# Searching crystals of space group C2/c for a target band gap

We look among 10 crystals of space group C2/c for one with a band gap of 3.120 eV, to within 0.100 eV. Each candidate is calculated separately with PBEsol in VASP 6.6.1.

Previous calculations provide the mean nearest-neighbour distance for every candidate:

```
candidate  mean nearest-neighbour distance (Å)
Co4B3                                     1.95
PdSeO4                                    1.74
Al4CdO7                                   1.80
LiNbO3                                    1.94
In2CuSn2                                  2.71
YIn2N3                                    2.31
Li5HfP3                                   2.51
Ta2O5                                     1.90
LaNbSe4                                   2.59
SiGe                                      2.38
```

Earlier results for crystals of space group C2/c show that those with a larger mean nearest-neighbour distance mostly have a smaller band gap. We use this to guide the choice of the next candidate. The calculation for YIn2N3, our first candidate, returns 0.958 eV. The result falls short, so we pick Al4CdO7, with a smaller mean nearest-neighbour distance of 1.80 Å. Its result is 3.203 eV. Target met: Al4CdO7 gives 3.203 eV.